Calculations with PBE, run in GPAW, were used to find the thickness of a hydrogen-capped film with (110) faces that brings the electron affinity of SnC (zinc blende) to 2.6 eV, allowing a deviation of 0.1 eV. Atomic positions and cells were taken from a prior relaxation with PBEsol. Calculations for this entry are available only at 3.6, 5.3, 7.1 and 8.9 Å.

The search begins at 5.3 Å, where the result is 2.2 eV. That falls short of the target, but one run alone does not reveal the direction to take. A second run at 3.6 Å yields 1.7 eV.

Moving in that direction took the value further from the target, so the next run is made at 7.1 Å, in the opposite direction, and gives 2.3 eV. Since the target has not yet been reached, the search continues in the same direction to 8.9 Å, where the result is 2.6 eV. With this the result falls inside the tolerance, so no further runs are needed.